In this part I wanted to find out at which pressure the volume per atom of SiGe (Pmma) reaches 20.0 Å³, within 0.1 Å³. To answer this I ran calculations with PBEsol in VASP. My calculations are limited to the settings 0, 1.5, 3 and 6 GPa.

At 0 GPa, where I began, the value came out as 21.3 Å³. The value so far was too high. Since pressure lowers the volume per atom, I moved to 3 GPa, which gave 20.6 Å³. Using the last two runs for a linear estimate, I expected the target at roughly 5.6 GPa. At 6 GPa, the closest setting I had, the result was 20.0 Å³. The run at 6 GPa gave 20.0 Å³, which is close enough to 20.0 Å³. In total I needed three runs.